## Locating a target transverse speed of sound among crystals of space group I4/mmm

Among 10 crystals of space group I4/mmm, the one with a transverse speed of sound of 3.45 km/s, within 0.10 km/s, was sought. The transverse speed of sound was calculated for one candidate at a time at the PET-OMat-S level with UPET.

The following table lists the candidates together with their mean nearest-neighbour distance, taken from earlier calculations.

```json
[
  {"candidate": "Ni2Cu2Ru", "mean nearest-neighbour distance (Å)": 2.50},
  {"candidate": "Co2NiPt", "mean nearest-neighbour distance (Å)": 2.56},
  {"candidate": "Cr2Al", "mean nearest-neighbour distance (Å)": 2.49},
  {"candidate": "Ti4CN3", "mean nearest-neighbour distance (Å)": 2.12},
  {"candidate": "InSn3", "mean nearest-neighbour distance (Å)": 3.33},
  {"candidate": "SrLi2Si2", "mean nearest-neighbour distance (Å)": 2.67},
  {"candidate": "Hf2VN3", "mean nearest-neighbour distance (Å)": 2.16},
  {"candidate": "Ba2CaN2", "mean nearest-neighbour distance (Å)": 2.43},
  {"candidate": "LuFe2B2C", "mean nearest-neighbour distance (Å)": 1.86},
  {"candidate": "Na3AuCl4", "mean nearest-neighbour distance (Å)": 2.79}
]
```

The choice of the next candidate was based on earlier results for crystals of space group I4/mmm, according to which a larger mean nearest-neighbour distance is mostly accompanied by a lower transverse speed of sound.

For Na3AuCl4, the first candidate, the transverse speed of sound was calculated as 1.64 km/s.

This result is too low, so a crystal with a smaller mean nearest-neighbour distance was chosen next: Hf2VN3, whose mean nearest-neighbour distance is 2.16 Å. It gave 3.38 km/s.

With this value, the crystal sought was found, and no further candidates were examined.